Target: a band gap of 2.3 eV, within 0.1 eV. The candidates are 10 crystals that contain nitrogen. Their band gap is calculated one by one with revTPSS in VASP. Earlier calculations supply the mean nearest-neighbour distance. The table gives it for every candidate.

```
candidate	structure	mean nearest-neighbour distance (Å)
YAlGaN3	Imm2	2.0913
ZrHf3N4	Pm-3m	2.2647
YAl3N4	Cmmm	2.0869
SrTiN2	P4/nmm	2.0851
Al3InN4	P-43m	1.9433
ScN	zinc blende	2.1219
In2PN	P-4m2	2.3106
ScN	rock salt	2.2575
ScGaN2	P3m1	1.9957
TaN	WC type	2.2275
```

Earlier results cover crystals that contain nitrogen. In them, a smaller band gap usually accompanies a larger mean nearest-neighbour distance. That trend guides which candidate comes next.

First candidate: ScGaN2. The calculation gives 2.0 eV.

That is too low. The next candidate has a smaller mean nearest-neighbour distance. It is Al3InN4, with a mean nearest-neighbour distance of 1.9433 Å. It gives 2.3 eV.

This crystal is the one sought. The search ends.